The question is which of 12 films with (110) faces that contain platinum has a density of states near the Fermi level of 0.354 states/eV per atom, within 0.010 states/eV per atom. I calculated the density of states near the Fermi level with r2SCAN in the unnamed plane-wave code, one candidate at a time. From earlier calculations we already know the mean nearest-neighbour distance of every candidate:

| candidate | crystal structure | film | mean nearest-neighbour distance (Å) |
|---|---|---|---|
| Hf4ZnCuPt2(110) | – | 9 Å, Zn at the surface | 2.7660 |
| ZnCuAgPt(110) | Pmm2 | 11.2 Å | 2.6005 |
| Al2Ni3Pt(110) | – | 12 Å, Pt at the surface | 2.4297 |
| Ta10CoPtMo8(110) | – | 9 Å, Pt at the surface | 2.6780 |
| PtS2(110) | Pa-3 | 10.3 Å | 2.2717 |
| Y2ZnPt(110) | P4/mmm | 7.5 Å | 2.9562 |
| Li2PtSb(110) | F-43m | 13.5 Å | 2.6440 |
| Hf4CuAuPt2(110) | – | 9 Å, Au at the surface | 2.7554 |
| Fe3Co5Pt2(110) | – | 10 Å, Pt at the surface | 2.4143 |
| Mg2TaPt3(110) | P4/mmm | 8.1 Å | 2.7070 |
| Zn2Cu2AgAuPt2(110) | – | 9 Å, Au at the surface | 2.5959 |
| LaPt2Si2(110) | P4/nmm | 6.4 Å | 2.5628 |

For films with (110) faces that contain platinum, earlier results suggest that those with a larger mean nearest-neighbour distance mostly have a higher density of states near the Fermi level too. That helps narrow down which candidate to try.

I started with Y2ZnPt(110), which gives 0.682 states/eV per atom.

Since the result is above the target, I picked a crystal with a smaller mean nearest-neighbour distance, Zn2Cu2AgAuPt2(110) with 2.5959 Å, and got 0.359 states/eV per atom.

This crystal fits 0.354 states/eV per atom, which means the search is over after two runs.